**Target density of ZnSnO3 (R32): search over biaxial strain in the (0001) plane**

Calculations with PBEsol+D3 in SIESTA 5.4.2 were used to determine the biaxial strain in the (0001) plane at which the density of ZnSnO3 (R32) reaches 6.856 g/cm³, within 0.010 g/cm³. No settings other than -2, -1, 0, +1 and +2 % were considered in the calculations.

The value obtained in the first run, at 0 %, is 6.758 g/cm³. The next run used -1 %, which gave 6.827 g/cm³. This setting was chosen on the side indicated by physics, since stretching a crystal usually lowers its density and the preceding value was too low. The last step did not go far enough, although in the right direction. The next run is made at -2 %, yielding 6.895 g/cm³. The closest result, 6.827 g/cm³, was obtained with -1 %, but it lies outside the tolerance, as does the result for the other neighbouring setting. Of the two settings, -2 % and -1 %, neither reaches 6.856 g/cm³, which lies between their results. Linear interpolation gives about -1.4 %.